# The mean nearest-neighbour distance across crystals of three elements and the search for a match

Our target is a mean nearest-neighbour distance of 1.95 Å, within 0.03 Å, among 14 crystals of three elements. Candidates are calculated one at a time with r2SCAN in the unnamed code.

The table below gives the mean atomic mass of each candidate, which is known beforehand.

```
candidate     structure  mean atomic mass (u)
Mg4CdO5            I4/m                  29.0
Zr3HfO8            Immm                  48.3
YAlN2             P-6m2                  36.0
FeCo3Ni3            R3m                  58.4
W3MoS12              P4                  64.5
InCuAg     half-Heusler                  95.4
MgCuO3              R-3                  27.2
LuY3O6               Cm                  53.8
LuRu3C            Pm-3m                  98.0
Ga2SbP             P3m1                  73.0
V2FeW           Heusler                  85.4
Zn2HgTe3         P6_3mc                 119.0
TaNb2In            P2/m                 120.4
SiGeO4             P6_3                  27.5
```

Among crystals of three elements, a higher mean atomic mass has mostly gone together with a larger mean nearest-neighbour distance in earlier results. This trend guides which candidate we try next. We begin with YAlN2, whose mean nearest-neighbour distance comes out at 2.16 Å. To bring the result down, we pick a crystal with a lower mean atomic mass, namely MgCuO3 (27.2 u), and obtain 1.93 Å. This is within the tolerance of the target value, so this crystal is the one we were looking for, found after two runs.